**Selecting a crystal from point defects in crystals that contain sulfur by its maximum gap near the Fermi level**

Which of 13 point defects in crystals that contain sulfur has a maximum gap near the Fermi level of 1.51 eV, within 0.09 eV? We calculate the maximum gap near the Fermi level one candidate at a time with LDA in Quantum ESPRESSO.

Values of the distance to the site's neighbours from earlier calculations are available for all candidates and appear in the table that follows.

```
candidate	crystal structure	defect	mean distance to neighbours (Å)
Na2SO4	Fddd	16.7% V	1.6980
MgZn4S5	R3m	20% I	2.8220
BeCdSeS	R3m	Sb-doped, cell of 28 atoms	2.3130
ZnS	zinc blende	12.5% Ag	2.3899
Cd8Se7S	Pm	7.14% As	2.5531
BPS4	I222	25% Ge, +2.4% biaxial strain in the (001) plane	2.2130
RhSbS	P2_13	25% Cl	2.5448
Mo2TeSe2S	P3m1	12.5% Sb	2.8103
Mo2SeS3	–	16.7% P, sheet	2.3944
ZrTiPb2S2O4	I4mm	Br-doped, cell of 30 atoms	2.6435
MgS	P6_3mc	Hg-doped, cell of 32 atoms	2.5150
MoS2	–	8.33% Fe, sheet	2.2506
Cd4Se3S	Cm	16.7% As	2.5508
```

Among point defects in crystals that contain sulfur, a larger distance to the site's neighbours has mostly gone with a smaller maximum gap near the Fermi level in earlier results, which helped direct the search.

The first candidate is RhSbS with 25% Cl, whose maximum gap near the Fermi level comes out as 0.45 eV. This is too low, so a crystal with a smaller distance to the site's neighbours comes next: MoS2 with 8.33% Fe, whose distance to the site's neighbours is 2.2506 Å. It gives 0.76 eV. With the result too low, the search moves to BPS4 with 25% Ge, whose distance to the site's neighbours of 2.2130 Å is smaller, and obtains 1.57 eV. That places it within the tolerance, and the search concludes after three runs.